Calculations with PBEsol in VASP 6.6.1 are used, one candidate at a time, to find which of 14 crystals that contain calcium has a longitudinal speed of sound of 4.388 km/s to within 0.100 km/s.

Each candidate's mean atomic mass is known in advance, as the following table shows.

| candidate | mean atomic mass (u) |
|---|---|
| CaPdTe (I4_1md) | 91 |
| BaCaTi2O6 (Fm-3m) | 37 |
| Ca2CdPd2 (Immm) | 81 |
| CaZn3O4 (Pm-3m) | 38 |
| CaZn2P2 (P-3m1) | 47 |
| CaBe2As2 (P-3m1) | 42 |
| CaHg (CsCl type) | 120 |
| SrCaMg4Sb4 (C2/m) | 71 |
| CaY2Te2Se2 (P2/m) | 90 |
| CaNi2 (cubic Laves) | 52 |
| BaCaZr2O6 (Pmm2) | 46 |
| Na3CaYSe4 (P-43m) | 57 |
| Ca2AsH (P4/mmm) | 39 |
| SrCaNb2O6 (Fm-3m) | 41 |

Earlier results for crystals that contain calcium show that those with a higher mean atomic mass mostly have a lower longitudinal speed of sound. This guides the choice among the candidates.

1. The first candidate is BaCaTi2O6, with a longitudinal speed of sound of 8.141 km/s.
2. Next comes CaPdTe, chosen for its higher mean atomic mass of 91 u because the last result was too high, and it yields 3.827 km/s.
3. A straight line through the last two results puts the target at a mean atomic mass of about 84 u. Of the candidates left, Ca2CdPd2 comes nearest at 81 u, and it gives 4.110 km/s.
4. According to a linear estimate from the last two results, the target lies at a mean atomic mass of about 71 u. Among those left, SrCaMg4Sb4 is nearest (71 u) and gives 4.352 km/s.

Since the result is close enough to the target of 4.388 km/s, this is the crystal sought, found after four runs.